**Locating a crystal with a set maximum zone-centre phonon frequency without LO shift among crystals of space group R-3m**

The maximum zone-centre phonon frequency without LO shift of 10 crystals of space group R-3m is calculated one candidate at a time, with PBEsol in VASP 6.6.1, until one reaches 177.3 cm⁻¹ within 20.0 cm⁻¹.

The bulk modulus of each candidate, known from earlier calculations, is listed below.

```
candidate	bulk modulus (GPa)
PbCN2	64
K4CdBi2	12
CsNaF2	32
GeSb2Te2Se2	57
YSc2InN4	191
Mg3ZnO4	167
RbBiSe2	35
K4HgP2	18
Ta2Al3Co	184
CsBiSe2	35
```

Earlier results for crystals of space group R-3m show that a higher bulk modulus mostly goes with a higher maximum zone-centre phonon frequency without LO shift. This guides the choice of candidates. For K4HgP2, the first candidate, the maximum zone-centre phonon frequency without LO shift is 328.4 cm⁻¹. The value lies above the target, so K4CdBi2 is chosen for its lower bulk modulus, 12 GPa. It yields 193.9 cm⁻¹. That is close enough to the target, and this crystal is the one looked for.